The aim is a minimum direct gap of 4.5 eV (within 0.1 eV) among 16 crystals that contain sulfur. PBE0 calculations in VASP treat one candidate at a time. Geometry relaxation had been carried out with PBEsol before these calculations.

Known values of mean atomic mass for all candidates are given in the following table.

```
candidate      structure  mean atomic mass (u)
MgAl2Se2S2        I4_1md                    43
BeS          zinc blende                    21
BaHfSO2           P4/mmm                    76
Cu3AsS3              R3c                    52
Zn3Cd2Se2S3          R3m                    68
Zn3Be2SeS4           R3m                    42
Cd2HgSeS2           P3m1                    95
BaLi2S2            P-3m1                    43
ZnCdSeS             P3m1                    72
BaAg2S2            P-3m1                    83
Cd6TeS5             P31m                    80
Sc2PbS4             Pnma                    61
TaCu3S4            P-43m                    62
Mg3Se2S            I-4m2                    44
CdS             wurtzite                    72
GaInCu2S4            I-4                    55
```

For crystals that contain sulfur, earlier results show that a higher mean atomic mass mostly goes with a smaller minimum direct gap. This trend guides the choice of the next candidate. The first candidate, ZnCdSeS, gives a minimum direct gap of 2.4 eV. Since the value is too low, Mg3Se2S is tried next, having a lower mean atomic mass of 44 u. It yields 4.5 eV. With a result of 4.5 eV, Mg3Se2S reaches the target of 4.5 eV in two runs.